Using WC in PySCF 2.15.1, we search for the share of Al replaced by In at which the band gap of AlSb (zinc blende) lies within 0.06 eV of 0.84 eV. The calculations were done on structures relaxed beforehand with a separate method, PBEsol. Only the settings 0, 25, 50 and 100 % are open to calculation, so the search proceeds over this list alone.

Starting at 0 %, we find 1.13 eV. With the first setting taken from one end of the range, the value it gives is too high, and so the search can only continue in one direction. Moving on to 50 %, we obtain 0.50 eV. From a linear estimate through the last two runs, the target should lie near 23 %. The closest setting on offer is 25 %, which gives 0.82 eV. The result lies within the tolerance, and the search for 0.84 eV is complete after three runs.